At which biaxial strain in the (100) plane does the volume per atom of TeSeO4 (Ima2) reach 14.31 Å³, within 0.06 Å³? We answer this with r2SCAN calculations in VASP. Calculations are available only at -4.5, -3, -1.5 and 0 %.

Starting at 0 % gives 15.62 Å³. The current value is too high, and stretching a crystal usually gives it more volume. The search therefore moves to −1.5 %, with 15.18 Å³.

Linear estimation puts the target at about −4.5 %. The nearest setting available is −4.5 %, giving 14.32 Å³. This is within tolerance, and the search ends.